## GaAlAs2 (R3m): determination of the pressure that yields a specified change in volume per atom

The aim is to find the pressure at which the change in volume per atom of GaAlAs2 (R3m) reaches −1.97 %, within 0.10 %. This is determined by calculations with PBEsol in VASP 6.6.1. Runs can be carried out at 0.5, 1, 1.5 and 2 GPa and at no other settings.

The first run, at 2 GPa, gave −2.62 %. The first run was made at the extreme end of the available settings, and its result was too low. Only settings on one side therefore remain, and 1.5 GPa was taken next. It gave −2.00 %. The required value of −1.97 % is reproduced within the tolerance. No further settings were tried.